Question: which of 8 crystals that contain niobium has a minimum direct gap of 4.5 eV, within 0.1 eV? The minimum direct gap is calculated with PBE+D3(BJ) in the unnamed code, one candidate at a time.

Known beforehand is the mean atomic mass of every candidate:

```
candidate,mean atomic mass (u)
Ba2LaNbO6 (C2/m),60
NbReMoS6 (Cm),63
NbI2O (C2),91
NbBr5 (I4/m),82
NbF5 (I4/m),31
Nb2SeS3Br4 (Cm),68
NbCl5 (I4/m),45
NbSbC2 (R3m),60
```

In earlier results for crystals that contain niobium, mean atomic masses and minimum direct gaps mostly move in opposite directions. A higher mean atomic mass thus suggests a smaller minimum direct gap.

1. The search starts with NbBr5, which gives 1.1 eV.
2. To raise the result, the next crystal has a lower mean atomic mass: NbF5, 31 u, giving 4.5 eV.

This crystal meets the target 4.5 eV, and the search ends.